We set out to find which strain along [0001] under uniaxial stress gives ScAl2BiO6 (R3) a band gap of 3.01 eV, within 0.01 eV, by calculating with PBE in CP2K 2026.2. The choice is limited, as the calculations can be carried out only at -1.6, -0.8, 0, +0.8 and +1.6 %.

A first calculation at 0 % comes out at 2.97 eV. This is below the target, but one run alone cannot say in which direction to move. A second run at +1.6 % gives 3.04 eV. A straight line through the last two runs reaches the target at about +0.91 %. The nearest available setting is +0.8 %, which gives 3.01 eV. This falls within the tolerance of the target, and the search ends after three runs.